# A search over biaxial strain in the (001) plane for a given volume per atom in ZrO2 (P4_2/nmc)

The aim here is a volume per atom of 11.915 Å³ for ZrO2 (P4_2/nmc), accurate to 0.040 Å³, and the setting to vary is the biaxial strain in the (001) plane. All runs use CHGNet 0.3.0 in the chgnet package. The calculations are limited to a fixed set of settings, namely -2.4, -1.2, 0, +1.2 and +2.4 %, and no values in between are available.

At +2.4 %, the starting point, the result is 12.127 Å³. The value so far is too high. Since stretching a crystal usually gives it more volume, the next setting should lie on the side this indicates, and so we take 0 %, which gives 11.723 Å³.

From a linear estimate based on the last two runs, the target should lie near +1.1 %. The run at +1.2 %, as close as the settings allow, gives 11.917 Å³. The result is close enough to the target of 11.915 Å³, and no further runs are needed.